# Matching a target minimum direct gap in Li4CdP2 (R-3m) through the thickness of a film with (11-20) faces

Here the goal is a minimum direct gap of 1.35 eV for Li4CdP2 (R-3m), within 0.02 eV, and the setting to vary is thickness of a film with (11-20) faces. All runs use r2SCAN in GPAW. The crystal structures had been relaxed with PBE before these calculations. As for the grid, it covers 4.4, 6.6, 8.7 and 10.9 Å and nothing in between, since no other settings could be run.

Starting at 8.7 Å, the result is 1.26 eV.

The result falls short, but one point can't tell which way to move. At 6.6 Å, the second run gives 1.35 eV. With that, the target is met within tolerance and no further runs are needed.